Among 11 iron-doped crystals, the aim is to find one with a substitution energy of 3.8 eV, within 0.1 eV. The substitution energy is calculated with r2SCAN in VASP, one candidate at a time. The table below lists the distance to the site's neighbours for each candidate. These values come from earlier calculations.

```
candidate,crystal structure,defect,mean distance to neighbours (Å)
PtIrMo6,Pm-3,"Fe-doped, cell of 32 atoms",2.7394
SiC,P6_3mc,"Fe-doped, cell of 32 atoms",1.9047
CdTe,zinc blende,"Fe-doped, cell of 32 atoms",2.6573
PtTe2,CdI2 type,"Fe-doped, cell of 27 atoms",2.5689
RuB2,Pmmn,"Fe-doped, cell of 24 atoms",2.1263
TiSiC2,P3m1,"Fe-doped, cell of 48 atoms",1.9847
Al3NiPt,P3m1,"Fe-doped, cell of 30 atoms",2.5426
Zr2Rh,I4/mcm,"Fe-doped, cell of 24 atoms",2.7498
Si5SnC6,P31m,"Fe-doped, cell of 36 atoms",2.0104
Sr2NiWO6,I4/m,"Fe-doped, cell of 40 atoms",2.0236
Al2Cu,P-3m1,"Fe-doped, cell of 27 atoms",2.6865
```

For iron-doped crystals, the substitution energy has mostly decreased as the distance to the site's neighbours increased in earlier results. The choice of the next candidate follows this pattern.

The search starts with Fe-doped Al3NiPt, which gives 2.8 eV.

This result is too low. A crystal with a smaller distance to the site's neighbours is taken next. This is Fe-doped RuB2, with a distance to the site's neighbours of 2.1263 Å, and it gives 0.8 eV.

The result for Fe-doped RuB2 moved away from the target, against the rule of thumb. The distance to the site's neighbours is therefore not all that counts. The search goes on. Since the result is too low, a candidate with a smaller distance to the site's neighbours is chosen. Fe-doped SiC has a distance to the site's neighbours of 1.9047 Å and gives 3.8 eV.

Fe-doped SiC meets the target with 3.8 eV. The search needed three runs.